Which of 12 crystals that contain nickel has a density of states near the Fermi level of 1.138 states/eV per atom, within 0.040 states/eV per atom? To find out, the density of states near the Fermi level is calculated for one candidate at a time with revPBE in GPAW 26.7.0. Before these calculations, the crystal structures had been relaxed with a different method, namely PBEsol. The mean atomic mass is already known for every candidate, and the table below lists it.

| candidate | structure | mean atomic mass (u) |
|---|---|---|
| CoNiSi4 | P4/mmm | 38.3 |
| Na4NiPdAs4 | C2/m | 55.7 |
| MnFeNiPd | P3m1 | 69.0 |
| MnFeNi3Pd3 | Pmm2 | 75.8 |
| TiNi3Si3Ge | Pm | 47.6 |
| TiCoNi2Ge4 | Pm | 64.3 |
| Fe3CoNiPt | P4mm | 80.0 |
| NiPd | P-3m1 | 82.6 |
| CoNiSi2 | P2_1 | 43.4 |
| Li4NiPdAs4 | C2/m | 49.3 |
| MnFeNi3Pt3 | Pmm2 | 109.0 |
| Zr3NiSi4 | Pm | 55.6 |

For crystals that contain nickel, earlier results suggest that the mean atomic mass and the density of states near the Fermi level tend to rise together: a higher mean atomic mass mostly comes with a higher density of states near the Fermi level. This guides the choice of candidates.

1. Taking TiNi3Si3Ge first, we obtain 0.539 states/eV per atom.
2. That result is too low, so a crystal with a higher mean atomic mass comes next: MnFeNiPd, whose mean atomic mass is 69.0 u. It gives 1.248 states/eV per atom.
3. A straight line through the last two results puts the target at a mean atomic mass of about 65.7 u. Of the candidates left, TiCoNi2Ge4 comes nearest, at 64.3 u, and it gives 0.649 states/eV per atom.

At this point the search comes to an end without finding the crystal it was after. Both the guiding rule and the earlier results indicate a mean atomic mass between 64.3 u and 69.0 u, but among the candidates not yet tried there is none whose mean atomic mass lies between these bounds. The closest of the computed values was that of MnFeNiPd, namely 1.248 states/eV per atom.